The search determines the biaxial strain in the (0001) plane at which the minimum direct gap of Al6P5N (P31m) reaches 2.614 eV to within 0.010 eV, using LAK calculations in VASP. Results are available solely for -1.2, 0, +1.2 and +2.4 %.

Run one, at +1.2 %, gives 2.450 eV. As the value is too low and the trend unknown, a second run at −1.2 % yields 2.616 eV. The result matches the target of 2.614 eV within the tolerance, so the search ends after two runs.